The task is to find, among 10 crystals that contain iodine, a crystal whose minimum direct gap is 2.40 eV, within 0.05 eV. Each candidate is calculated in turn with PBE+D3 as implemented in Quantum ESPRESSO. The crystal structures had been relaxed with PBE+D3(BJ) before these calculations.

The mean atomic mass of each candidate is already known and is listed below.

```json
[
  {"candidate": "CdI2 (R-3m)", "mean atomic mass (u)": 122},
  {"candidate": "Bi2IBr (Cm)", "mean atomic mass (u)": 156},
  {"candidate": "BiI3 (R-3)", "mean atomic mass (u)": 147},
  {"candidate": "MgPb3I8 (P2/m)", "mean atomic mass (u)": 138},
  {"candidate": "Mg2IBr3 (P3m1)", "mean atomic mass (u)": 69},
  {"candidate": "CdGeI4 (Pm)", "mean atomic mass (u)": 115},
  {"candidate": "BiSbI6 (R3)", "mean atomic mass (u)": 137},
  {"candidate": "BiSI (Pnma)", "mean atomic mass (u)": 123},
  {"candidate": "LaIO (P4/nmm)", "mean atomic mass (u)": 94},
  {"candidate": "BiIO (P4/nmm)", "mean atomic mass (u)": 117}
]
```

Among crystals that contain iodine, a higher mean atomic mass has mostly gone together with a smaller minimum direct gap in earlier results, and the choice of candidates is guided by this.

The first candidate is MgPb3I8, with a minimum direct gap of 2.55 eV.

Because this is too high, the search moves to BiI3, a crystal with a higher mean atomic mass of 147 u. Its result is 2.39 eV.

This crystal matches the target of 2.40 eV within the tolerance and is the one that was looked for.